## Selecting from crystals of three elements by effective electron mass

This section searches 15 crystals of three elements for an effective electron mass of 1.8 mₑ, with a tolerance of 0.1 mₑ. We compute the effective electron mass of one candidate after another with rSCAN in VASP 6.6.1.

The table below lists the minimum direct gap for every candidate, taken from earlier calculations.

```
candidate           minimum direct gap (eV)
Sc2Si2O7 (Fd-3m)                       4.37
KLaS2 (R-3m)                           3.25
KTcO4 (I4_1/a)                         3.72
Al4SbAs3 (P-43m)                       1.06
YAlN2 (P4/mmm)                         0.93
Si3Ge5Sn2 (I-4m2)                      0.32
TiSiC2 (R3m)                           1.62
AlGa2Sb3 (Imm2)                        0.82
Zr2Hf3O10 (I4/mmm)                     4.05
KLaO2 (R-3m)                           4.24
ScAlN2 (R-3m)                          3.00
Al3SbAs2 (P3m1)                        1.14
AlAsO4 (P3_221)                        4.96
ZnSiN2 (P3m1)                          1.21
AlIn2N3 (P3m1)                         0.74
```

Among crystals of three elements, a larger minimum direct gap mostly goes with a larger effective electron mass, as earlier results show. The search uses this relation to choose its candidates.

1. We take Al3SbAs2 first and obtain an effective electron mass of 0.3 mₑ.
2. Too low a value calls for a larger minimum direct gap. With 4.37 eV, Sc2Si2O7 fits, and its calculation yields 1.8 mₑ.

The result meets the target of 1.8 mₑ, so this crystal is the one sought.